### Finding the biaxial strain in the (11-20) plane at which MgAl2C2 (P-3m1) reaches the wanted density

The task is to find the biaxial strain in the (11-20) plane giving MgAl2C2 (P-3m1) a density of 3.09 g/cm³, to within 0.01 g/cm³. Runs are done with LDA in GPAW. The available settings are limited to -2.4, -1.6, -0.8 and 0 %.

At -1.6 %, the first run gives 3.14 g/cm³. The value so far is too high. Since stretching a crystal usually lowers its density, the next run used -0.8 %, which gave 3.10 g/cm³. The target, 3.09 g/cm³, is met within tolerance. Search complete.